The task: find, among 8 crystals that contain tellurium, a crystal whose formation energy comes within 0.020 eV/atom of -1.091 eV/atom. GPAW computes one candidate after the other with PBEsol. The mean atomic mass of every candidate is already known, as the table below lists.

\begin{tabular}{lrr}
\hline
candidate & structure & mean atomic mass (u) \\
\hline
Sn5Pb3Te4Se2S2 & P1 & 121.73 \\
ScPb2PTe6 & Fm-3m & 125.59 \\
Sn4Te3S & Pm & 111.21 \\
HgGeTe2 & R-3m & 132.10 \\
Zn3CdTeSe3 & R3m & 84.13 \\
Li2HgSiTeSe3 & P1 & 75.88 \\
Mg7CdTe2Se2S4 & Pm & 51.50 \\
AuGe2SbTe5 & P3m1 & 122.44 \\
\hline
\end{tabular}

In earlier results for crystals that contain tellurium, candidates whose mean atomic mass is higher mostly have a formation energy that is higher. This guides which one the search tries. For HgGeTe2, the first candidate, the calculation returns -0.094 eV/atom. Since the value lies above the target, we choose Mg7CdTe2Se2S4 for its lower mean atomic mass, 51.50 u. Its result is -1.103 eV/atom. The result meets the target of -1.091 eV/atom, so this crystal is the answer.